**The density of NbVO5 (Pnma) and the biaxial strain in the (001) plane needed to hit the target**

To see where the density of NbVO5 (Pnma) comes to 3.17 g/cm³ within 0.01 g/cm³, I varied the biaxial strain in the (001) plane and calculated each case with PBEsol in VASP 6.6.1. The settings available to me are 0, +1.2, +2.4 and +3.6 %, and nothing in between.

My first run, at 0 %, gave 3.23 g/cm³. The value so far was too high. Since stretching a crystal usually lowers its density, I knew which side to go to, and the next run at +1.2 % gave 3.20 g/cm³.

The last two runs, joined by a straight line, point to about +2.4 %. I went with +2.4 %, the closest I could do, which gave 3.17 g/cm³. Close enough to the target, so I stopped here.

Below are all the runs I just described, in the order I made them.

| strain (%) | density (g/cm³) |
|---|---|
| 0 | 3.23 |
| 1.2 | 3.20 |
| 2.4 | 3.17 |